## Target density of states near the Fermi level for Rh (fcc): search over biaxial strain in the (110) plane

At which biaxial strain in the (110) plane does the density of states near the Fermi level of Rh (fcc) come to 1.25 states/eV per atom, within 0.01 states/eV per atom? Calculations with PBEsol in Quantum ESPRESSO 7.5 are used to answer this. Calculations are available only at the following settings: -2, -1, 0, +1 and +2 %.

The search starts at 0 %, with a result of 1.30 states/eV per atom. Too high so far. The direction cannot be inferred from a single run, so the next run is at -2 %, with a result of 1.25 states/eV per atom. This is within the tolerance, and the search was stopped after two runs.